Which of the crystals of space group Pmmm has the wanted Young's modulus

The aim is to find, among 10 crystals of space group Pmmm, one with a Young's modulus of 205 GPa, within 10 GPa. Candidates are calculated one at a time with PBEsol in VASP.

For the candidates, earlier calculations provide the mean nearest-neighbour distance listed here.

\begin{tabular}{lr}
\hline
candidate & mean nearest-neighbour distance (Å) \\
\hline
Ge4TeSe2S & 2.7485 \\
Fe2NiPt & 2.4811 \\
Pb4TeSe2S & 3.0165 \\
HfAlB4 & 1.9733 \\
Mg3ZnF8 & 1.9908 \\
Sn4TeSe2S & 2.9356 \\
AlFeRe2 & 2.5093 \\
TaW2Mo & 2.7443 \\
Nb2AlCu & 2.7129 \\
YSc3In2N6 & 2.2838 \\
\hline
\end{tabular}

For crystals of space group Pmmm, earlier results indicate that the Young's modulus is mostly lower where the mean nearest-neighbour distance is larger, which informs the choice of candidate. YSc3In2N6 is the first candidate. Its Young's modulus is 298 GPa. Since the result is too high, AlFeRe2 is chosen for its larger mean nearest-neighbour distance (2.5093 Å). It gives 202 GPa. This is within the tolerance of the target, so this crystal is the one sought.